Task: set the share of S replaced by Te so that the lattice parameter b of Cu3SbS4 (I-42m) is 7.83 Å, within 0.05 Å. Method: r2SCAN. Program: VASP. Calculations can be done at 0, 25, 50, 75 and 100 % and at no other setting.

At 50 %, the first run gives 8.09 Å. Too high. With one run, the way to go is unclear. The second run, at 75 %, gives 8.37 Å. A linear estimate from the last two runs gives about 27 %. The run is made at 25 %, the nearest setting. Result: 7.80 Å. This lies within the tolerance. The search is complete after three runs.